The task is to find the strain along [0001] under uniaxial stress that gives CdSiCS (P3m1) a volume per atom of 15.32 Å³ within 0.01 Å³. Each run is a PBEsol calculation in VASP. Calculations can only be done at -1.5, -1, -0.5 and 0 %.

The first run is at 0 % and gives 15.45 Å³. So far the value is too high. The next setting follows from the fact that stretching a crystal usually gives it more volume, which points to -0.5 %. Its result is 15.41 Å³. A linear estimate from the last two points puts the target near -1.63 %. The closest setting that can be run is -1.5 %, and it gives 15.33 Å³. That is within the tolerance, so the search stops here.